# Selecting from crystals that contain aluminium by basal-plane Drude plasma energy

The question is which of 13 crystals that contain aluminium has a basal-plane Drude plasma energy of 4.401 eV within 0.090 eV. To answer it, we calculate the basal-plane Drude plasma energy with PBE in VASP, taking the candidates one by one.

The following table summarises the Fermi velocity for all candidates, as obtained in earlier calculations.

```
candidate,structure,mean Fermi velocity (×10⁵ m/s)
Al2CoCu,P-6m2,4.17
AlCoNiPt,P4mm,2.25
NbAlC2,R-3m,6.73
TiAlAs2,P-4m2,2.02
AlNiCuW,P4mm,4.35
MnAl,P4/mmm,4.63
TiAlNiCu,P4mm,3.58
Ti2AlAg,P4/mmm,2.70
Al3Ag,P-6m2,10.68
TiAl2Rh,P4/mmm,3.64
Ti2AlCo,P4/mmm,1.91
TaAl2,P6/mmm,3.94
TiAlN2,P-4m2,2.94
```

Earlier results for crystals that contain aluminium show that those with a higher Fermi velocity mostly have a higher basal-plane Drude plasma energy, and this guides our choice among the candidates.

Our first choice is TaAl2, for which we obtain 4.645 eV. As the last result is too high, we pick TiAlNiCu, whose Fermi velocity of 3.58 ×10⁵ m/s is lower, and find 5.604 eV. Against the rule of thumb, the result for TiAlNiCu moved away from the target, so the Fermi velocity alone does not settle the matter. We proceed with the next step. As the last result is too high, we pick Ti2AlCo, whose Fermi velocity of 1.91 ×10⁵ m/s is lower, and find 3.433 eV. If we draw a straight line through the last two results, the target falls at a Fermi velocity of roughly 2.65 ×10⁵ m/s. The closest remaining candidate is Ti2AlAg, at 2.70 ×10⁵ m/s, which yields 4.595 eV. A straight line through the last two results puts the target at a Fermi velocity of about 2.57 ×10⁵ m/s. Of the crystals left, AlCoNiPt comes nearest, with 2.25 ×10⁵ m/s, and it gives 4.435 eV. Since this is within the tolerance of the target, this crystal is the one we were looking for.